# Setting the volume per atom of WMo (Imma) by varying the strain along [010] under uniaxial stress

We determine the strain along [010] under uniaxial stress at which WMo (Imma) has a volume per atom of 15.83 Å³. The tolerance is 0.02 Å³. Calculations use EAM as implemented in LAMMPS. Calculations are available only at -2.4, -1.2, 0, +1.2 and +2.4 %.

The initial setting is +2.4 %. It yields 16.04 Å³. The result to date is too high. The next step follows from the fact that stretching a crystal usually gives it more volume. Setting +1.2 % gives 15.96 Å³. Fitting a straight line to the last two points gives roughly -0.8 %. The nearest setting we can use is -1.2 %. It returns 15.80 Å³. The target lies between the results at -1.2 % and +1.2 %, so the next run is at 0 %, between the two. It gives 15.88 Å³. The search ends without a setting inside the tolerance. The target, 15.83 Å³, falls between the results of the neighbours -1.2 % and 0 %. Of these, -1.2 % is closer, at 15.80 Å³. A linear estimate places the target at about -0.8 %.